The aim of this part of the work was to locate the biaxial strain in the (110) plane for which the minimum optical phonon frequency of NbAs (I4_1md) equals 150.1 cm⁻¹ within a tolerance of 0.4 cm⁻¹. The calculations were carried out with r2SCAN in VASP. Since runs are possible only at -2, -1, 0, +1 and +2 %, the answer is restricted to these values.

The first calculation, at 0 %, gives 148.1 cm⁻¹. With the value below the target and only one run available, we probed the dependence with a calculation at +2 %, which gives 141.7 cm⁻¹. From a linear estimate through the previous two runs, the target should lie at about -0.6 %. The closest setting that can be used is -1 %, and it gives 149.9 cm⁻¹. The result is thus within the tolerance, and the search concluded after three runs in total.